# Searching crystals of space group Imm2 that contain tellurium for a wanted minimum direct gap

The aim is to find, among 12 crystals of space group Imm2 that contain tellurium, one with a minimum direct gap of 0.54 eV, within 0.07 eV. We calculate the minimum direct gap for one candidate at a time with HSE06 in VASP. These calculations start from structures that were relaxed with r2SCAN beforehand.

We already have the mean atomic mass for all candidates, as shown here:

| candidate | mean atomic mass (u) |
|---|---|
| Sc2GeTe3Se | 89.2 |
| Cd2HgTe3 | 134.7 |
| SnPb2Te2Se | 144.5 |
| GaInTeS2 | 75.3 |
| Zn5TeSeS3 | 63.0 |
| ZnCdHgTe3 | 126.9 |
| MgCd2Te3 | 105.3 |
| Mg2Zn2CdTe5 | 93.0 |
| ZnCd2Te3 | 112.2 |
| Zn3Te2Se | 88.4 |
| Li2GeTe3 | 78.2 |
| ZnHg2Te3 | 141.6 |

Among crystals of space group Imm2 that contain tellurium, a higher mean atomic mass has mostly gone with a smaller minimum direct gap in earlier results, and the search uses that as a guide. The search begins with MgCd2Te3, at 2.06 eV. The result is above the target, so the next candidate should have a higher mean atomic mass. SnPb2Te2Se, with 144.5 u, comes out at 0.56 eV. That fits, so the search stops with this crystal.